## How the pressure can be chosen to give K2BaGeO4 (I-4) a set minimum direct gap

We now ask at which pressure the minimum direct gap of K2BaGeO4 (I-4) reaches 2.95 eV, to within 0.04 eV, and we answer this with calculations using PBEsol in VASP. Here the choice is limited: a run can be performed at 0, 3, 6 and 12 GPa, and at no other setting.

We begin at 12 GPa, where the calculation yields 3.69 eV. A value that is too high at an end of the range tells us which way to go, since settings exist on one side only. The next step is 3 GPa, and this run gives 3.27 eV. Since the last step helped but did not reach the target, we go further, to 0 GPa, where the calculation gives 2.98 eV. The result therefore lies close enough to the target of 2.95 eV, and we stop after three runs.

It is helpful to see the whole sequence at once, so the table below gives each run described above in the order in which it was carried out.

| pressure (GPa) | minimum direct gap (eV) |
|---|---|
| 12 | 3.69 |
| 3 | 3.27 |
| 0 | 2.98 |